Here the biaxial strain in the (001) plane is varied until the calculated strain normal to the plane of RuOsB4 (Pmm2) lies within 0.080 % of -0.407 %. All runs use r2SCAN in the unnamed code. Runs are possible only at the following settings: -2, -1, +1 and +2 %.

Starting at -2 %, the workflow obtains 0.773 %. The latest result is too high. The next setting is taken from the side indicated by the fact that a crystal that is stretched in a plane usually gets thinner across it, so the search proceeds to +1 %, where the value is -0.381 %. The value is close enough to the target, and the workflow ends the search at this point.